Tuning the volume per atom of FeNi6Pt (Fm-3m) by share of Ni replaced by Co

For FeNi6Pt (Fm-3m), the share of Ni replaced by Co is sought at which the volume per atom equals 11.641 Å³ to within 0.004 Å³. The runs are done with PET-OMat-S in UPET. Runs are available only at 0, 16.7, 50, 83.3 and 100 %.

The search starts at 100 %, which gives 11.706 Å³.

With the extreme setting, the first result was too high. The search therefore continued on the one remaining side with 50 %, which gave 11.660 Å³.

A linear estimate from the last two results puts the target near 29 %. The closest setting is 16.7 %, which gives 11.638 Å³.

The value is close enough to the target, so no further run is needed. The search took three runs.